This section looks for the shear strain between [001] and [110] at which Si3N4 (Fd-3m) has a minimum direct gap of 4.25 eV. A deviation of 0.04 eV is allowed. The calculations use HSE06@PBE in GPAW 26.7.0. The crystal structures had been relaxed with PBE before these calculations. The set of possible settings is 0, +1.8, +3.6 and +5.4 %, and no others can be run.

The search begins at 0 %. Here the result is 4.69 eV.

A value above the target at the end of the range leaves only one direction open. The run with +1.8 % comes next and gives 4.48 eV.

I drew a straight line through the last two results. It meets the target at about +3.8 %. The nearest setting is +3.6 %, which gives 4.22 eV.

The result matches 4.25 eV within the tolerance. So the search stops after three runs.